The minimum direct gap of Si11Ge (Cm) is to be brought to 1.34 eV, within 0.03 eV, by adjusting the biaxial strain in the (001) plane. Each run is an HSE06@PBE calculation in GPAW. The calculations start from structures relaxed beforehand with PBE. Only the settings 0, +1.2, +2.4 and +3.6 % may be used for the runs.

Starting at 0 %, one obtains 1.67 eV. At the extreme setting used first, the value was too high. This leaves only the settings on one side to be tried. The run at +1.2 % gives 1.50 eV. A straight line through the last two runs reaches the target at about +2.3 %. The nearest available setting, +2.4 %, gives 1.33 eV. The result meets the target within the tolerance, and the search stops here, after three runs.